The question here is simple: which share of Ag replaced by Cu gives AgBr (zinc blende) a mean nearest-neighbour distance of 2.4772 Å, to within 0.0100 Å? We answer it step by step with PBE calculations in VASP. Each calculation has to use one of the settings listed here: 0, 25, 50, 75 and 100 %.

We begin at 0 %, which gives 2.7322 Å. Our first run sat at one end of the range of settings, and the value it gave was too high. The only way forward is towards the other end, so we try 50 % next and obtain 2.5483 Å. A straight line through the last two runs reaches the target at about 69 %. The nearest setting available is 75 %, which gives 2.5188 Å. The last step went the right way but not far enough, so we go further, to 100 %. This gives 2.4794 Å. This is near enough to 2.4772 Å, so we stop after four runs.